### The pressure at which InBAsP (R3m) reaches a target density

The density of InBAsP (R3m) is calculated at several values of pressure with PBE in VASP 6.6.1, until it reaches 5.603 g/cm³ to within 0.040 g/cm³. Results can only be obtained for 0, 2.5, 5 and 7.5 GPa.

A first run at 0 GPa yields 4.913 g/cm³. At this stage the result is too low. It is known that pressure raises the density, so the search moved to 2.5 GPa, which gave 5.427 g/cm³. The last step went the right way but not far enough, so the next run is at 5 GPa. It gives 5.615 g/cm³. The result is within the tolerance, and no further runs are needed.